Question: which of 15 crystals of space group P-6m2 has a maximum zone-centre phonon frequency without LO shift of 727.5 cm⁻¹, within 20.0 cm⁻¹? The maximum zone-centre phonon frequency without LO shift is calculated with PBE in the unnamed plane-wave code, one candidate at a time. We start from known values. Earlier calculations give the following volume per atom for the candidates:

```
candidate  volume per atom (Å³)
Sc2InCuO4                  13.9
Nb3CrC2N2                  10.5
CuAuSn2                    21.5
TaNb2P3                    16.0
TiWSi2                     15.0
ZrNbC2                     12.6
TaNbN2                     10.7
TiTa8AlC6                  13.1
ZnIn2GeO6                  12.5
ZrTiInN                    16.1
InCu2Sb                    19.4
PtRu5                      14.1
LiY6Sc                     30.2
Zn2BrCl3                   25.9
TaWSi2                     15.6
```

For crystals of space group P-6m2, a larger volume per atom mostly goes with a lower maximum zone-centre phonon frequency without LO shift. We use this to pick the next candidate.

The first candidate is TiTa8AlC6. Its maximum zone-centre phonon frequency without LO shift comes out at 679.3 cm⁻¹.

Too low. Next comes a crystal with a smaller volume per atom, ZnIn2GeO6 (12.5 Å³). Result: 708.3 cm⁻¹.

The result is within the tolerance. The search ends with this crystal.